## Finding the biaxial strain in the (001) plane that gives ZrTiPb2O6 (I4mm) the wanted minimum direct gap

To find out at which biaxial strain in the (001) plane the minimum direct gap of ZrTiPb2O6 (I4mm) equals 2.791 eV within 0.020 eV, a series of PBEsol runs was made in VASP 6.6.1. We only have calculations at -2, -1, 0, +1 and +2 %, so those are the settings to choose from.

The search begins at -1 %, with a result of 2.668 eV.

The target is higher than that, but one point isn't enough to know which way to go. A run at -2 % gives 2.784 eV. That is within the tolerance, so the search stops here.